**TiS2 (CdI2 type): adjusting the biaxial strain in the (0001) plane to reach a given minimum optical phonon frequency**

Our question concerns TiS2 (CdI2 type): what biaxial strain in the (0001) plane brings its minimum optical phonon frequency to 155.9 cm⁻¹, give or take 0.8 cm⁻¹? To find out, we run PBE+D3(BJ) calculations in GPAW. The set of possible settings is fixed: runs can be made at 0, +0.5, +1 and +1.5 %, but not at any other value.

The first calculation, at 0 %, yields 165.8 cm⁻¹. Since the first run already sat at an end of the range and came out too high, the search can only move the other way. +1 % gives 156.1 cm⁻¹. This meets the target of 155.9 cm⁻¹ within the tolerance, and the search is complete.